**Determination of the biaxial strain in the (001) plane at which Si2GeO6 (C2) attains a given volume per atom**

The volume per atom of Si2GeO6 (C2) is to be brought to 13.06 Å³, with a tolerance of 0.02 Å³, by varying the biaxial strain in the (001) plane. All values are obtained from PBEsol calculations in GPAW. It is assumed that runs are possible at 0, +0.75, +1.5 and +2.25 % and at no other settings.

The search is begun at +1.5 %, where 13.40 Å³ is found. It is known that stretching a crystal usually gives it more volume. With the current value too high, the setting is therefore moved to +0.75 %, and 13.24 Å³ is obtained. A straight line through the last two runs reaches the target at about -0.09 %. The nearest available setting is 0 %, which gives 13.07 Å³. This value is accepted, as it lies within the tolerance of the target.